Finding the biaxial strain in the (001) plane that gives Si4SnC5 (I-4m2) a chosen density

This section looks for the biaxial strain in the (001) plane at which the density of Si4SnC5 (I-4m2) comes to 4.23 g/cm³ (to within 0.01 g/cm³). The calculations use PBE in VASP. Runs are possible at -1.5, -0.75, 0, +0.75 and +1.5 % and at no other settings.

We begin at 0 %, which gives 4.19 g/cm³. So far the result is too low. Given that stretching a crystal usually lowers its density, the setting on the side indicated is -1.5 %, and it yields 4.28 g/cm³.

A straight line through the last two runs reaches the target at about -0.67 %. The nearest available setting is -0.75 %, which gives 4.23 g/cm³. Since this is close enough to 4.23 g/cm³, the search ends at this point.